The aim is to find the share of Zn replaced by Mg at which the lattice parameter c of ZnSiN2 (Pna2_1) reaches 5.0460 Å, within 0.0020 Å. This is determined by calculations with PBE in VASP. Runs can be performed at 0, 25, 50, 75 and 100 %, and at no other setting.

A first calculation at 50 % gives 5.0534 Å. Too high so far. The direction cannot be inferred from a single run, so the next run is at 75 %, with a result of 5.0414 Å. The search ends without a match. The settings 50 % and 75 % are adjacent, and their results bracket the target of 5.0460 Å, yet both fall outside the tolerance. The closest result, 5.0414 Å, belongs to 75 %. A straight line between the two results meets the target at approximately 65 %.